The task is to find which of 12 crystals that contain indium has a minimum direct gap of 1.50 eV, within 0.10 eV. The minimum direct gap is calculated for one candidate at a time, with RPBE in GPAW. The calculations use crystal structures that had already been relaxed with another method, PBEsol.

The following list gives the known mean atomic mass for all candidates.

| candidate | structure | mean atomic mass (u) |
|---|---|---|
| ScGa2InO6 | P-3m1 | 40 |
| YAlInN3 | Imm2 | 45 |
| In2Si2O7 | C2/m | 36 |
| Ga2In3P5 | Imm2 | 64 |
| LuGa2InO6 | P-3m1 | 53 |
| ScInSiSnO7 | P1 | 38 |
| GaIn2P3 | P3m1 | 65 |
| Ga3InAs4 | P-4m2 | 78 |
| Al2In4Sb2AsP3 | Cm | 77 |
| AlIn2N3 | P3m1 | 50 |
| Ga3InN4 | P-4m2 | 48 |
| AlInCu2O4 | P-3m1 | 42 |

Since earlier results for crystals that contain indium show that a higher mean atomic mass mostly comes with a smaller minimum direct gap, we choose the next candidate with this in mind. Ga3InN4 is calculated first, and its minimum direct gap is 1.01 eV. As this falls short, the next choice is ScGa2InO6, whose mean atomic mass of 40 u is lower, and its result is 2.46 eV. On a straight line through the last two points, the target corresponds to a mean atomic mass of about 45 u. We therefore take YAlInN3, whose mean atomic mass of 45 u is the closest left, and obtain 1.45 eV. This is the crystal we were looking for, so the search ends here after three runs.